The aim was to find which of 12 films with (110) faces has an electron affinity of 4.1 eV to within 0.1 eV. Candidates were calculated one after another with VASP at the PBEsol level.

The following table lists the candidates together with their band gap, taken from earlier calculations.

| candidate | crystal structure | film | band gap (eV) |
|---|---|---|---|
| ZnSe(110) | zinc blende | 17.9 Å | 1.56 |
| BC2N(110) | P222_1 | 12.8 Å | 0.29 |
| Mg3ZnO4(110) | P4/mmm | 4.2 Å | 2.32 |
| Sc2AlGaN4(110) | P4/mmm | 8.7 Å | 0.47 |
| Mg2ZnSnO4(110) | I4mm | 10.9 Å | 1.69 |
| ScAlN2(110) | P4/mmm | 8.6 Å | 1.25 |
| K2PtCl6(110) | Fm-3m | 13.7 Å | 1.74 |
| Ga2AsP(110) | – | 8 Å, As at the surface | 0.90 |
| AgCl(110) | rock salt | 3.8 Å | 1.72 |
| GaIn2N3(110) | – | 11 Å, Ga at the surface | 0.39 |
| BP(110) | zinc blende | 8.0 Å | 0.45 |
| InAlN2(110) | I-42d | 10.0 Å | 1.02 |

The choice of the next candidate was based on earlier results for films with (110) faces, according to which a larger band gap is mostly accompanied by a smaller electron affinity. The first candidate was Mg2ZnSnO4(110), for which an electron affinity of 2.9 eV was obtained. As the value was too low, Ga2AsP(110) was taken next because of its smaller band gap of 0.90 eV. A value of 4.1 eV was obtained. This crystal matches the target of 4.1 eV within the tolerance and was accordingly taken as the result of the search.